### Searching crystals of space group P4_2/mcm that contain oxygen for a target volume per atom

The task is to find which of 8 crystals of space group P4_2/mcm that contain oxygen has a volume per atom of 12.09 Å³, to within 0.20 Å³. We work through the candidates one by one. The calculations use MACE-MPA-0 in MACE 0.3.16.

The following table lists the mean atomic mass of the candidates, which is already known.

<table>
<tr><th>candidate</th><th>mean atomic mass (u)</th></tr>
<tr><td>BaSrHf2O6</td><td>67.79</td></tr>
<tr><td>SrHf2PbO6</td><td>74.78</td></tr>
<tr><td>LaAl2BiO6</td><td>49.78</td></tr>
<tr><td>Sb2O3</td><td>58.30</td></tr>
<tr><td>Y2O3</td><td>45.16</td></tr>
<tr><td>Sc2O3</td><td>27.58</td></tr>
<tr><td>Bi2O3</td><td>93.19</td></tr>
<tr><td>SrCaRu2O6</td><td>42.58</td></tr>
</table>

For crystals of space group P4_2/mcm that contain oxygen, earlier results show that the mean atomic mass and the volume per atom mostly rise together. So a higher mean atomic mass points to a larger volume per atom. I chose candidates with this in mind.

For Bi2O3, the first candidate, we get 17.73 Å³.

The value is too high, so the next crystal needs a lower mean atomic mass. We try SrCaRu2O6 (42.58 u) and get 12.22 Å³.

That matches the target of 12.09 Å³ within the tolerance. The search ends with this crystal.